Calculations with PET-MAD-S 1.6+D3(BJ) in UPET determine the biaxial strain in the (001) plane at which the density of RbKAu2O4 (Amm2) comes to 6.15 g/cm³, within 0.01 g/cm³. The available settings are limited to -3, -2, -1 and 0 %.

At 0 %, the first result is 6.06 g/cm³. So far the value was too low. The next setting, -1 %, lies on the side indicated by the fact that stretching a crystal usually lowers its density. Its result was 6.15 g/cm³. This is within the tolerance. The search ends after two runs.